Search over biaxial strain in the (0001) plane for a chosen maximum zone-centre phonon frequency without LO shift of C (P6_3/mmc)

This section looks for the biaxial strain in the (0001) plane that gives C (P6_3/mmc) a maximum zone-centre phonon frequency without LO shift of 1667 cm⁻¹, within 8 cm⁻¹. All runs use GFN1-xTB in tblite 0.8.0. Calculations are available only at -2.4, -1.6, -0.8 and 0 %.

The starting point is 0 %. There the value is 1505 cm⁻¹. A value that is too low came from the first run. That run used a setting at the end of the range. The remaining candidates all lie on one side. −1.6 % comes next. The result is 1609 cm⁻¹. The straight line through the last two points gives −2.49 %. The nearest possible setting is −2.4 %. There the value is 1663 cm⁻¹. The result matches the target of 1667 cm⁻¹ within the tolerance. No further run is needed.